For ZnS (P6_3mc), the pressure is sought at which the change in volume per atom comes to -5.9 %, with a tolerance of 0.2 %. Each run uses Stillinger-Weber as implemented in LAMMPS 22 Jul 2025. The available runs are restricted to the settings 2, 4, 6 and 8 GPa.

Starting at 6 GPa, the calculation returns -5.0 %. The value is too high, but one run alone does not indicate the direction of change, so a second run follows at 2 GPa, giving -2.1 %. Drawing a straight line through the two most recent results gives about 7.2 GPa for the target. The run at 8 GPa, the nearest available setting, gives -6.0 %. The value is within the tolerance of the target, so the search stops here, after three runs in total.